Calculations with PBE in VASP 6.6.1 are used to find the biaxial strain in the (001) plane at which the density of WO3 (P2_1/c) comes to 6.583 g/cm³, within 0.010 g/cm³. For this question the available settings are 0, +1.5, +3 and +4.5 %. No other values can be computed.

The first run, at 0 %, gives 6.705 g/cm³. It is known that stretching a crystal usually lowers its density. As the value obtained so far is too high, the search moves to +3 %, and the result there is 6.588 g/cm³. This meets the target of 6.583 g/cm³ within the tolerance, and no further runs are needed.